The question was which of 11 crystals that contain cadmium would reach an effective electron mass of 0.128 mₑ, to within 0.007 mₑ. To answer it, the effective electron mass was calculated for one candidate after another with r2SCAN+D4, using VASP 6.6.1. For the geometry, structures that had previously been relaxed with r2SCAN were used.

For each candidate, the band gap was known from earlier calculations. The values were as follows.

```
candidate,structure,band gap (eV)
MgCd2HgTe2S2,Cm,0.479
Mg5Cd6HgTe6S6,P31m,0.875
Mg2Zn2CdO5,Imm2,1.648
CdSO4,Cmcm,3.997
Cd5Te3Se2,Cm,0.960
ZnCd3S4,Cm,1.733
Zn5Cd3S8,P3m1,1.705
MgCd2HgS4,I-42m,1.610
Mg2ZnCd2O5,Cm,1.310
Al2GaCd3As3Se3,Cm,1.312
Cd3HgS4,Cm,1.058
```

The choice was guided by earlier results for crystals that contain cadmium, in which a larger band gap was mostly found together with a larger effective electron mass.

1. First, Mg5Cd6HgTe6S6 was calculated, giving an effective electron mass of 0.196 mₑ.
2. The value was too high. The next candidate therefore had a smaller band gap: MgCd2HgTe2S2, with 0.479 eV, which gave 0.125 mₑ.

This was the crystal that was being looked for, so the search ended.